Here we search among 10 crystals with the wurtzite structure for one with a band gap of 1.6 eV, within 0.2 eV. Each candidate is calculated in turn with PBE0@PBE in GPAW 26.7.0. We took the crystal structures as relaxed beforehand with PBE.

The table below lists the known mean atomic mass of each candidate.

\begin{tabular}{lr}
\hline
candidate & mean atomic mass (u) \\
\hline
BN & 12.41 \\
InP & 72.90 \\
SiGe & 50.36 \\
GaN & 41.87 \\
LiCl & 21.20 \\
AlN & 20.49 \\
SiC & 20.05 \\
CdSe & 95.69 \\
ZnS & 48.72 \\
MgS & 28.18 \\
\hline
\end{tabular}

To choose the next candidate, we rely on a trend seen in earlier results for crystals with the wurtzite structure: a higher mean atomic mass mostly comes with a smaller band gap.

Our first choice is BN. Its band gap is 7.3 eV. To bring the result down, we choose InP, whose mean atomic mass is higher at 72.90 u. The calculation gives 1.8 eV. With this result inside the tolerance, the search has found its crystal after two runs.